**Screening crystals of three elements for a chosen mean nearest-neighbour distance**

Which of 9 crystals of three elements has a mean nearest-neighbour distance of 2.78 Å, within 0.03 Å? The mean nearest-neighbour distance is calculated with optB86b-vdW in VASP 6.6.1, one candidate at a time.

Known values of mean atomic mass for the candidates:

| candidate | structure | mean atomic mass (u) |
|---|---|---|
| HfSiC2 | P3m1 | 58 |
| TiWN2 | P4/mmm | 65 |
| Ta2Al5Rh | P4/mmm | 75 |
| Sr3SnO | Pm-3m | 80 |
| Cd3HgSe4 | P-43m | 107 |
| Al2AsP | P-4m2 | 40 |
| NiRuSi4 | R-3m | 45 |
| SrZn2Si2 | P-3m1 | 55 |
| In2TeSe | R3m | 109 |

Earlier results for crystals of three elements show that those with a higher mean atomic mass mostly have a larger mean nearest-neighbour distance. This guides the choice.

The first candidate is HfSiC2, with a mean nearest-neighbour distance of 1.98 Å.

The value is too low, so In2TeSe is tried next for its higher mean atomic mass of 109 u. It gives 2.77 Å.

This is the crystal that was looked for, and the search ends.